## Which pressure gives the target density in ZrHfN2 (P4/mmm)

Runs in Quantum ESPRESSO 7.5 with RPBE are used to find the pressure at which the density of ZrHfN2 (P4/mmm) comes to 10.34 g/cm³, to within 0.02 g/cm³. The available settings are 0, 3, 6 and 9 GPa, and no others.

A first run is made at 9 GPa. It gives 10.58 g/cm³. 3 GPa is tried next because the value so far is too high and pressure raises the density. The result is 10.35 g/cm³. This is close enough, and the search ends.